**A target maximum gap near the Fermi level among indium-doped crystals**

Among 9 indium-doped crystals, the aim is one with a maximum gap near the Fermi level of 2.8 eV, give or take 0.1 eV. The maximum gap near the Fermi level is calculated with LDA in VASP 6.6.1 for one candidate after another. The table below lists the distance to the site's neighbours of each candidate, taken from earlier calculations.

<table>
<tr><th>candidate</th><th>crystal structure</th><th>defect</th><th>mean distance to neighbours (Å)</th></tr>
<tr><td>Mg2ZnO3</td><td>P3m1</td><td>In-doped, cell of 36 atoms</td><td>2.10</td></tr>
<tr><td>SiGeO4</td><td>Cmmm</td><td>In-doped, cell of 24 atoms</td><td>2.04</td></tr>
<tr><td>TiGeC2</td><td>P6_3mc</td><td>In-doped, cell of 32 atoms</td><td>2.17</td></tr>
<tr><td>BaCdAsF</td><td>P4/nmm</td><td>In-doped, cell of 32 atoms</td><td>2.95</td></tr>
<tr><td>Si2GeO6</td><td>C2</td><td>In-doped, cell of 36 atoms</td><td>2.00</td></tr>
<tr><td>HfGeO4</td><td>Cmmm</td><td>In-doped, cell of 24 atoms</td><td>2.14</td></tr>
<tr><td>Al2O3</td><td>R-3</td><td>In-doped, cell of 40 atoms</td><td>2.09</td></tr>
<tr><td>Mg2SiGeO6</td><td>R3</td><td>In-doped, cell of 40 atoms</td><td>2.09</td></tr>
<tr><td>ScZnAlO4</td><td>R3m</td><td>In-doped, cell of 28 atoms</td><td>2.16</td></tr>
</table>

For indium-doped crystals, earlier calculations suggest that the maximum gap near the Fermi level is mostly smaller when the distance to the site's neighbours is larger. The choice of candidates follows that trend.

First up is In-doped Si2GeO6, with a result of 4.3 eV. Since the value is above the target, In-doped ScZnAlO4 follows, its distance to the site's neighbours of 2.16 Å being larger. It returns 2.8 eV. This crystal fits, and the search ends here.